To answer at which biaxial strain in the (0001) plane the density of Si4Ge5Sn (R3m) reaches 4.39 g/cm³ within 0.01 g/cm³, runs with PBEsol in VASP are carried out. Only the settings -2.25, -1.5, -0.75 and 0 % were available for the runs.

Starting at 0 %, the calculation gives 4.37 g/cm³. It is known that stretching a crystal usually lowers its density. With the present value too low, the next run therefore uses -1.5 %, which yields 4.47 g/cm³. Since the results at -1.5 % and 0 % bracket the target, -0.75 % is tried next and gives 4.42 g/cm³. The search ends without a match. Between -0.75 % and 0 %, which are neighbours among the available settings, the result passes the target of 4.39 g/cm³, yet both values stay outside the tolerance. Of the two, 0 % comes closest, at 4.37 g/cm³, and linear interpolation places the target near -0.30 %.